This section describes a search for the strain along [0001] under uniaxial stress that brings the minimum direct gap of Mg3Sb2 (P-3m1) to 2.387 eV, within a tolerance of 0.009 eV. All runs used PBEsol0 in the unnamed code. The geometries entering these calculations come from a prior relaxation with PBEsol. Only the settings -0.8, 0, +0.8 and +1.6 % are accessible in these calculations.

At 0 %, the first calculation yields 2.357 eV. The result is too low, but with only one point the direction of change is unknown. A second run at −0.8 % gives 2.231 eV.

The change was in the wrong direction, so we tried +0.8 %, on the opposite side. This gives 2.388 eV. This is within the tolerance, so the search is complete. An interpolation between the runs places the exact target of 2.387 eV at about +0.774 %.